Among 8 crystals of space group P-4m2, we look for one whose bulk modulus comes to 63.9 GPa, allowing 0.7 GPa either way. We calculate the bulk modulus with PET-OMAD-S in UPET 0.3.1, one crystal at a time. For each candidate, the mean nearest-neighbour distance is already known from earlier calculations. The table that follows lists them.

| candidate | mean nearest-neighbour distance (Å) |
|---|---|
| MgHgS2 | 2.4696 |
| MgHgSe2 | 2.5917 |
| In3CuSb2S2 | 2.5640 |
| ZnBeTe2 | 2.4966 |
| ZnCd3S4 | 2.4537 |
| Al2SbP | 2.4687 |
| MgHgTe2 | 2.7954 |
| AlGa3P4 | 2.3575 |

When we choose among the candidates, a pattern from earlier results helps. In crystals of space group P-4m2, those with a larger mean nearest-neighbour distance mostly have a lower bulk modulus.

1. We begin the search with ZnBeTe2. The result is 53.3 GPa.
2. Too low, so next comes AlGa3P4 with a smaller mean nearest-neighbour distance of 2.3575 Å, giving 79.3 GPa.
3. Joining the last two results with a straight line points to a mean nearest-neighbour distance near 2.4399 Å. We choose ZnCd3S4, whose mean nearest-neighbour distance of 2.4537 Å is closest, and get 63.8 GPa.

This lies close enough to 63.9 GPa, so the search ends with this crystal after three runs.